The question is which biaxial strain in the (001) plane gives HfSi2GeO8 (Imm2) an in-plane stress of 8.072 GPa, allowing 0.900 GPa. It is settled by PET-MAD-S 1.6+D3(BJ) calculations in UPET 0.3.1. Of all possible settings, only -2, -1, +1 and +2 % are covered by calculations.

Starting at +1 % yields 4.057 GPa. Given that more stretching needs more tensile stress, and that the present result is too low, the search continues with +2 %. The value there is 7.649 GPa. That result meets the target of 8.072 GPa within the tolerance, so no further runs are needed.